## Finding a set volume per atom among crystals with the rock-salt structure

This entry searches 14 crystals with the rock-salt structure for one with a volume per atom of 33.01 Å³, within 0.90 Å³. Candidates are calculated one by one with PBE+D3(BJ) in the unnamed code. The mean atomic mass is known for all candidates and is given here.

| candidate | mean atomic mass (u) |
|---|---|
| TlCl | 119.9 |
| CdTe | 120.0 |
| YSb | 105.3 |
| MgSb | 73.0 |
| HgTe | 164.1 |
| KCl | 37.3 |
| FeO | 35.9 |
| KF | 29.0 |
| CaO | 28.0 |
| LiBr | 43.4 |
| WGe | 128.2 |
| BiTe | 168.3 |
| TiC | 29.9 |
| MgSe | 51.6 |

Earlier results for crystals with the rock-salt structure show that a higher mean atomic mass mostly goes with a larger volume per atom. This guides the choice. MgSb is calculated first. It gives 24.92 Å³. That is too low. So the next candidate has a higher mean atomic mass: WGe, with 128.2 u. It gives 16.67 Å³. The result for WGe moved away from the target, against the rule of thumb. So the mean atomic mass is not all that counts. The search goes on. To raise the value toward the target, we move to a higher mean atomic mass with BiTe, whose mean atomic mass is 168.3 u. Its result is 32.99 Å³. That matches 33.01 Å³. Search done after three runs.